**Tuning the volume per atom of Al2B4Sb2As3P (Cm) through the strain along [010] under uniaxial stress**

Which strain along [010] under uniaxial stress brings the volume per atom of Al2B4Sb2As3P (Cm) to 17.910 Å³, give or take 0.040 Å³? Runs with r2SCAN in the unnamed code settle it. The available runs cover -3, -1.5, 0, +1.5 and +3 % and nothing in between.

The search opens at +1.5 %, where the result is 18.070 Å³. It is known that stretching a crystal usually gives it more volume. With the current value too high, the search moves to −1.5 % and obtains 17.716 Å³.

A linear estimate based on the last two runs lands at about +0.1 %, so the next run uses 0 %, the nearest available setting. It gives 17.895 Å³. This lies close enough to the target to end the search.